PBEsol calculations in VASP 6.6.1, done one candidate at a time, are used to find which of 10 crystals that contain niobium has a formation energy within 0.100 eV/atom of -2.965 eV/atom.

The mean nearest-neighbour distance of each candidate is known from earlier calculations and is listed in the table below.

```
candidate            mean nearest-neighbour distance (Å)
TaNb (P2_1/m)                                     2.8170
NbIr2MoSi2 (Pmn2_1)                               2.4480
Zr2NbO6 (I4/mmm)                                  2.1679
TaNb3Se8 (Cmmm)                                   2.5282
BaSr2Nb3O9 (P-3m1)                                2.1788
Nb4P3C (Pmmm)                                     2.3628
Ba2ScNbO6 (Amm2)                                  2.1360
YScTaNbO8 (P2)                                    1.9591
Ta2Nb5C7 (C2/m)                                   2.2153
Ta2Nb4Se15 (Cm)                                   2.5066
```

For crystals that contain niobium, earlier results suggest that the formation energy is mostly higher where the mean nearest-neighbour distance is larger. We use this as a guide.

First, TaNb is calculated, with a result of -0.005 eV/atom. The result lies above the target, so we pick Nb4P3C, whose mean nearest-neighbour distance of 2.3628 Å is smaller. Its result is -0.593 eV/atom. This is too high, so we move to a crystal with a smaller mean nearest-neighbour distance: YScTaNbO8, with 1.9591 Å. It gives -3.265 eV/atom. Because the last result is too low, the next choice is Ba2ScNbO6, a crystal with a larger mean nearest-neighbour distance (2.1360 Å). It gives -3.186 eV/atom. The value is too low. BaSr2Nb3O9, whose mean nearest-neighbour distance is larger at 2.1788 Å, comes next and gives -2.975 eV/atom. With this result inside the tolerance, the search stops here, after five runs.